Calculations with WC in Quantum ESPRESSO, carried out for one candidate at a time, are used to find which of 11 crystals that contain silicon has a density of 9.0 g/cm³ within 0.2 g/cm³. The following table gives the known mean atomic mass of every candidate.

```
candidate  structure  mean atomic mass (u)
MnCoRuSi       F-43m                 60.76
Si3Bi          Im-3m                 73.31
Si3N4          I-43d                 20.04
HfSiC2        P6_3mc                 57.65
RuSi2       fluorite                 52.41
RuSi           P2_13                 64.58
TaSi2         P6_422                 79.04
NbWSiC          P3m1                 79.21
VRuSi2        P4/mmm                 52.05
CoSi2       fluorite                 38.37
SrSi2         P4_132                 47.93
```

Among crystals that contain silicon, a higher mean atomic mass has in earlier results mostly gone together with a higher density, and the selection follows this relation.

The search begins with HfSiC2, whose density comes out as 7.3 g/cm³.

A result below the target calls for a crystal with a higher mean atomic mass. The next candidate, RuSi (64.58 u), gives 8.3 g/cm³.

A straight line through the last two results places the target at a mean atomic mass of about 69.43 u. Of the remaining candidates, Si3Bi comes closest (73.31 u) and gives 5.9 g/cm³.

The calculation for Si3Bi contradicts the rule of thumb, moving the result away from the target. Other factors besides the mean atomic mass play a role, and the search continues. A result below the target calls for a crystal with a higher mean atomic mass. The next candidate, NbWSiC (79.21 u), gives 10.0 g/cm³.

Joining the two latest results by a straight line gives a mean atomic mass of roughly 77.77 u for the target. Among those left, TaSi2 (79.04 u) is nearest, and its result is 9.1 g/cm³.

With its result inside the tolerance, this crystal is the one sought, and no further candidates are examined.